## Search for a wanted volume per atom among crystals that contain silicon

Which of 12 crystals that contain silicon has a volume per atom of 16.5 Å³, within 0.4 Å³? To answer this, the volume per atom is calculated with PET-OMat-S in UPET for one candidate after another.

The known mean atomic mass of all candidates is listed below.

```json
[
  {"candidate": "LaInPtSi2 (Pmm2)", "mean atomic mass (u)": 101},
  {"candidate": "Sc2MnSiN4 (P-6m2)", "mean atomic mass (u)": 29},
  {"candidate": "Zr4Ti2NbMoSi8 (Cm)", "mean atomic mass (u)": 55},
  {"candidate": "Ti3MoSi4 (Pm)", "mean atomic mass (u)": 44},
  {"candidate": "HfSi3Ge2C2 (R3m)", "mean atomic mass (u)": 54},
  {"candidate": "WSiGe (Pmmn)", "mean atomic mass (u)": 95},
  {"candidate": "SrAg2Si2 (I4/mmm)", "mean atomic mass (u)": 72},
  {"candidate": "ZrHf2PdSi4 (Pm)", "mean atomic mass (u)": 83},
  {"candidate": "FeCoSi2 (P2_1)", "mean atomic mass (u)": 43},
  {"candidate": "LiFe6Si2Ge2 (R3m)", "mean atomic mass (u)": 49},
  {"candidate": "Hf2Si2Ge3C (Fmm2)", "mean atomic mass (u)": 80},
  {"candidate": "NaSr2SiI (P4mm)", "mean atomic mass (u)": 71}
]
```

For crystals that contain silicon, earlier results indicate that the volume per atom is mostly larger where the mean atomic mass is higher. The choice of candidates follows this trend.

We start with Sc2MnSiN4, which gives 11.6 Å³.

That is too low. A candidate with a higher mean atomic mass is needed, so FeCoSi2 (43 u) comes next and gives 10.9 Å³.

For FeCoSi2, the value moved away from the target rather than toward it. The mean atomic mass is therefore not all that counts, and the search goes on. Since the value is too low, the next choice is HfSi3Ge2C2, with a higher mean atomic mass of 54 u. The result is 15.2 Å³.

From the last two results, a straight line reaches the target at a mean atomic mass of roughly 57 u. The remaining candidate closest to this is Zr4Ti2NbMoSi8, at 55 u, and it gives 16.3 Å³.

That value is close enough to 16.5 Å³, so this crystal is the one sought, found after four runs.